### Adjusting pressure to set the change in volume per atom of HfTi3Si2Ge2 (Pm)

Calculations with PBEsol in VASP 6.6.1 were used to find the pressure at which the change in volume per atom of HfTi3Si2Ge2 (Pm) came to -3.7 %, to within 0.1 %. Runs were available for 1.5, 3, 4.5 and 6 GPa, and only for these.

Starting at 1.5 GPa, the calculation returned -1.0 %.

Next came 4.5 GPa, which gave -2.8 %. It was chosen because the first run, made at an extreme setting, had given a value that was too high, leaving settings on one side only.

A linear estimate from the last two runs put the target at about 6.0 GPa. The run was made at 6 GPa, the closest setting available, and gave -3.7 %.

The result lay within the tolerance of the target, so no further runs were made.